The biaxial strain in the (001) plane is varied until the strain normal to the plane of AsTe (rock salt) comes to −0.18 %, within 0.04 %. The runs use LDA in GPAW 26.7.0. The search is limited to the settings -1, -0.5, +0.5 and +1 %, since runs are possible there and nowhere else.

The search starts at −0.5 %. The result is 0.23 %. So far the result is too high. It is known that a crystal that is stretched in a plane usually gets thinner across it. This points to +1 % as the next setting, which gives −0.38 %. A linear estimate from the last two runs points to about +0.51 %. The closest setting on offer is +0.5 %. It gives −0.20 %. This is within the tolerance, and the search ends after three runs.